Tuning the density of GeSn3 (P-4m2) by biaxial strain in the (001) plane

Looking for the biaxial strain in the (001) plane that gives GeSn3 (P-4m2) a density of 5.473 g/cm³ (within 0.007 g/cm³). Using PBE in the unnamed code. We can compute at -2.4, -1.6, -0.8 and 0 % and at no other settings.

At 0 % the value is 5.332 g/cm³. -0.8 % is next, because stretching a crystal usually lowers its density and the value so far is too low. It gives 5.379 g/cm³. By a straight line through the last two points, the target lies at about -2.40 %. The run at -2.4 %, the closest setting available, gives 5.477 g/cm³. This is within the tolerance of the target. The search ends.